Here we search for a defect formation energy of 3.359 eV, within 0.100 eV, among 10 point defects in crystals that contain selenium. Candidates are calculated one at a time with PBE+D3 in CP2K.

From earlier calculations we already know the outward shift of the neighbours of every candidate. Here they are:

| candidate | crystal structure | defect | mean outward shift of neighbours (Å) |
|---|---|---|---|
| Al4Se3S | P3m1 | Se vacancy (site 3 of 3), cell of 31 atoms | -0.2 |
| Zn3CdSe2S2 | P3m1 | Se vacancy (next to 3 Cd and 1 Zn), cell of 31 atoms | -0.3 |
| InSb3Te3Se3 | P1 | Se-on-Sb antisite (site 3 of 3), cell of 30 atoms | 0.1 |
| SiSnSe2S2 | Pm | S vacancy (next to 2 Si and 1 Sn), cell of 23 atoms | -0.1 |
| Sn2TeSeS2 | P3m1 | Te vacancy, cell of 23 atoms | -0.1 |
| Sb2TeSe2 | R3m | Sb-on-Se antisite (6-fold site), +3% biaxial strain in the (0001) plane, cell of 35 atoms | 0.0 |
| Al4TeSe2S | P3m1 | Se vacancy (site 1 of 2), cell of 31 atoms | -0.2 |
| Bi4Se3 | R-3m | Se-on-Bi antisite (next to 3 Bi and 3 Se), cell of 28 atoms | 0.0 |
| SnSeS | P6_3mc | S-on-Se antisite, +1.6% biaxial strain in the (0001) plane, cell of 24 atoms | 0.0 |
| Te2Se7 | P1 | Se vacancy (site 5 of 7), cell of 35 atoms | -0.1 |

To choose the next candidate, we use a trend seen in earlier results for point defects in crystals that contain selenium: those with a larger outward shift of the neighbours mostly have a lower defect formation energy.

Our first run is for the S vacancy in SiSnSe2S2, which gives 1.274 eV. We need a higher result, which points to a smaller outward shift of the neighbours. The Se vacancy in Al4Se3S, with -0.2 Å, gives 3.375 eV. This is within the tolerance, so this crystal is the one we were looking for.